Take BiSbTe2S (single layer). We change its biaxial strain in its plane until the film height is 7.022 Å, within 0.007 Å. The calculations are revPBE, done in SIESTA. Nothing between the listed points is computed. The available settings are -1, -0.5, 0, +0.5 and +1 %.

At 0 %, the first run gives 7.094 Å.
That is too high. One run does not tell us which way to go, so we try -0.5 %. It gives 7.132 Å.
Draw a straight line through the last two runs. It hits the target at about +0.95 %. The nearest setting we can use is +1 %, and it gives 7.021 Å.
This meets the target 7.022 Å within the tolerance. No more runs are needed.